### Screening point defects in crystals that contain mercury for a wanted change in volume per atom

For a set of 12 point defects in crystals that contain mercury, the task is to find one with a change in volume per atom of 3.63 %, within 0.20 %. Candidates are calculated one by one with r2SCAN in VASP 6.6.1. Earlier calculations provide the distance to the site's neighbours of each candidate, as listed below.

| candidate | crystal structure | defect | mean distance to neighbours (Å) |
|---|---|---|---|
| ZnCdHgTe3 | P3m1 | Ga-doped, cell of 24 atoms | 2.7439 |
| HgP2 | P6_3/mmc | 12.5% Ag | 3.3781 |
| Cd2Hg2Te3Se | R3m | In-doped, cell of 32 atoms | 2.8394 |
| ZnHgSeS | Pmm2 | Al-doped, cell of 32 atoms | 2.3597 |
| ZnHgTeS | R3m | Al-doped, cell of 28 atoms | 2.3914 |
| HgZnTe2 | R3m | In-doped, cell of 28 atoms | 2.8720 |
| CdHgSeS | R3m | Te-doped, cell of 28 atoms | 2.7874 |
| Cd2HgS3 | I-4m2 | Cl-doped, cell of 30 atoms | 2.7919 |
| MgHgSe2 | R3m | Te-doped, cell of 28 atoms | 2.7779 |
| Cd2HgTe2Se | P3m1 | 25% As | 2.6351 |
| HgTe | zinc blende | As-doped, cell of 32 atoms | 2.8302 |
| Ga2HgSe4 | I-4 | 25% Bi | 2.7821 |

For point defects in crystals that contain mercury, earlier results show that a larger distance to the site's neighbours mostly goes with a larger change in volume per atom, and the choice of candidates followed this trend.

Te-doped CdHgSeS is calculated first, with a result of 1.47 %.

Because this is too low, we move to a larger distance to the site's neighbours and calculate In-doped Cd2Hg2Te3Se, whose distance to the site's neighbours is 2.8394 Å. This gives 0.84 %.

The result for In-doped Cd2Hg2Te3Se moved away from the target, against the rule of thumb, so the distance to the site's neighbours is not all that counts. The search continues. Since the value is too low, the next candidate is In-doped HgZnTe2, with a larger distance to the site's neighbours of 2.8720 Å. Its result is 2.84 %.

This is too low, so a crystal with a larger distance to the site's neighbours is next: HgP2 with 12.5% Ag, whose distance to the site's neighbours is 3.3781 Å. It gives 3.52 %.

This crystal meets the target within the tolerance, which ended the search after four runs.